The question here is at which biaxial strain in the (100) plane the in-plane stress of LiLa2NiSb4 (P-4m2) comes to 1.449 GPa, to within 0.200 GPa. Calculations with MACE-MPA-0 in MACE are used to find it. We are restricted here to a fixed set of settings, namely -2, -1, +1 and +2 %.

A first run at +1 % gives a value of 1.058 GPa. The result is too low. Physics helps with the next choice here: more stretching needs more tensile stress. Following this, we move to +2 %, which gives 2.039 GPa. Since the neighbouring settings +1 % and +2 % give results on either side of the target of 1.449 GPa, and both fall outside the tolerance, the search cannot succeed with the settings available. The nearer result belongs to +1 %, at 1.058 GPa. Linear interpolation between the two suggests a setting of about +1.4 %.